This part of the work searches over biaxial strain in the (001) plane for Ti3Sb (Pm-3n) until its mean nearest-neighbour distance matches 2.6672 Å to within 0.0030 Å, using PET-OMat-S calculations in UPET 0.3.1. For now, the set of settings we can run is limited to -2.4, -1.6, -0.8 and 0 %.

The first run, at 0 %, gives 2.6855 Å.

Our current value is too high, and stretching a crystal usually moves its atoms apart. That tells us which side to search, so the next setting was -1.6 %, giving 2.6465 Å.

Drawing a straight line through the last two results puts the target near -0.75 %. We ran the closest available setting, -0.8 %, and got 2.6656 Å.

This is close enough to the target of 2.6672 Å, and we stop after three runs.